Targeting a given electron affinity within films with (11-20) faces

The search covers 10 films with (11-20) faces, with the aim of finding an electron affinity of 4.314 eV (tolerance 0.040 eV). Candidates were calculated one after another with PBE in Quantum ESPRESSO 7.5. For each candidate, the band gap is available from earlier calculations and is given in the following table.

```
candidate,crystal structure,film,band gap (eV)
InCuO2(11-20),R-3m,8.4 Å,0.2
Cd4Te3Se(11-20),R3m,9.2 Å,1.3
ScH2Cl(11-20),P6/mmm,5.4 Å,0.6
MgZn3SeS3(11-20),R3m,3.9 Å,3.0
LaBiS3(11-20),P3m1,4.6 Å,1.6
SiC(11-20),P-6m2,10.8 Å,0.7
ZnSiN2(11-20),R3m,7.7 Å,1.2
Mg2SeS(11-20),R3m,8.3 Å,2.9
AlB2P3(11-20),P3m1,3.4 Å,1.5
HgCdTe2(11-20),P3m1,11.7 Å,0.9
```

Earlier results for films with (11-20) faces show that those with a larger band gap mostly have a smaller electron affinity. This trend guided the choice of candidates.

The calculation for AlB2P3(11-20), taken first, yields 4.135 eV. Since the value falls short of the target, ZnSiN2(11-20) was taken next because of its smaller band gap of 1.2 eV. The result is 4.309 eV. This crystal meets the criterion, and the search stops here.